The question considered here is the biaxial strain in the (010) plane at which LaLuTaNbO8 (P2) attains a mean nearest-neighbour distance of 1.9767 Å, with a tolerance of 0.0010 Å. Calculations with PBEsol, carried out in VASP, are used to answer it. Calculations are available only at -2, -1, 0, +1 and +2 %.

A first calculation at 0 % yields 1.9831 Å. The value obtained so far is too high. Since stretching a crystal usually moves its atoms apart, the next setting is −1 %, which gives 1.9762 Å. This lies within the tolerance, and no further runs are required. If interpolated between the runs, a value of exactly 1.9767 Å is obtained at approximately −0.93 %.